We want to find the pressure at which Ni2HgSi (P4/mmm) attains a density of 11.48 g/cm³, to within 0.05 g/cm³. This is done with a series of calculations using PET-OMat-S in UPET. The calculations, however, can only be carried out at 0, 4, 8, 12 and 16 GPa, and at no other settings.

We begin at 0 GPa, where the calculation yields 10.65 g/cm³.
The result up to this point is too low. It is known that pressure raises the density, so the setting has to be shifted accordingly, and with 8 GPa the calculation gives 11.22 g/cm³.
From the last two points, a straight line hits the target at about 11.6 GPa. Running at 12 GPa, as close as the settings allow, yields 11.46 g/cm³.
With this result inside the tolerance, the search stops, having taken three runs in total.